### Searching crystals of space group R3m for a wanted band gap

Sought is a crystal among 11 crystals of space group R3m whose band gap lies within 0.10 eV of 1.68 eV. Calculations use mBJ in VASP, one candidate after another. The crystal structures were relaxed beforehand with another method, PBEsol. The mean atomic mass of each candidate is already known:

```
candidate	mean atomic mass (u)
ScZnAlO4	28.8
MgAlInO4	32.9
SiSnC2	42.7
CdSnSeS	85.5
Al8Sb4As3P	59.9
ScInO3	41.6
Al2GaIn2N5	42.3
AlInAs2	72.9
Al2SbP	51.7
ZnHgSe2	106.0
Cu3TeS3Cl	56.2
```

Guide for the choice: in earlier results for crystals of space group R3m, the band gap is mostly smaller where the mean atomic mass is higher.

First comes Al8Sb4As3P. Its band gap is 1.10 eV. Below the target: a lower mean atomic mass is needed, and Al2SbP, at 51.7 u, gives 1.05 eV. The rule of thumb fails for Al2SbP, whose result moved away from the target. Since mean atomic mass does not settle it alone, the search goes on. Since the value is too low, the search moves to a lower mean atomic mass. The choice is ScInO3 (41.6 u), which gives 4.23 eV. Since the value is too high, the search moves to a higher mean atomic mass. The choice is SiSnC2 (42.7 u), which gives 1.63 eV. Here the crystal meets the target of 1.68 eV, and no further candidates need checking.